Which biaxial strain in its plane gives the maximum zone-centre phonon frequency without LO shift we want for GaSbTeSe2 (single layer)

This search looks for the biaxial strain in its plane at which the maximum zone-centre phonon frequency without LO shift of GaSbTeSe2 (single layer) hits 205.6 cm⁻¹ to within 1.0 cm⁻¹, using PBEsol as implemented in GPAW. The setup allows runs at 0, +1.5, +3 and +4.5 % and at nothing in between.

At 0 % the result is 220.7 cm⁻¹. Because the first run already used an extreme setting and its value was too high, the search can only move in one direction. We tried +1.5 % next, which gives 213.7 cm⁻¹. The linear estimate from the two latest results is about +3.2 %. At +3 %, the nearest available setting, the result is 205.9 cm⁻¹. That is within the tolerance, so the search ends here.